Among 11 crystals of two elements, I wanted one with a mean nearest-neighbour distance of 2.6374 Å, to within 0.0300 Å. The mean nearest-neighbour distance was calculated with RPBE in Quantum ESPRESSO 7.5 for one candidate at a time.

Known mean atomic mass of the candidates:

```
candidate,structure,mean atomic mass (u)
InSb,zinc blende,118.29
ZnS,P6_3mc,48.72
SiSn,zinc blende,73.40
MnSe,wurtzite,66.95
HfN,rock salt,96.25
NbN,WC type,53.46
ZnCu,CsCl type,64.46
CdO,rock salt,64.20
ZrBe5,P6/mmm,22.71
CaPt2,cubic Laves,143.41
Si5Ge3,P-43m,44.79
```

In earlier results for crystals of two elements, the mean nearest-neighbour distance is mostly larger when the mean atomic mass is higher. This trend guides the choice. First candidate: InSb, with 2.9043 Å. That is too high, so next is a crystal with a lower mean atomic mass: SiSn, with 73.40 u. It gives 2.6468 Å. This crystal fits the target within the tolerance, and I stopped the search after two runs.